Pressure required for a target minimum direct gap in K3LiO2 (Pn-3m)

At which pressure does K3LiO2 (Pn-3m) have a minimum direct gap of 2.16 eV, within 0.03 eV? This is determined with WC calculations in FLEUR. The calculations used structures previously relaxed with r2SCAN. Permitted settings for the runs are 0, 4, 8, 12 and 16 GPa. Intermediate values are not available.

The search begins at 0 GPa, with a result of 1.60 eV. The opening run at the end of the available range fell short of the target. With one side excluded, 8 GPa is tried next. It gives 2.00 eV. A straight line through the last two runs reaches the target near 11.2 GPa. The nearest available setting, 12 GPa, gives 2.14 eV. At 12 GPa, with 2.14 eV, the target of 2.16 eV is met. The search took three runs.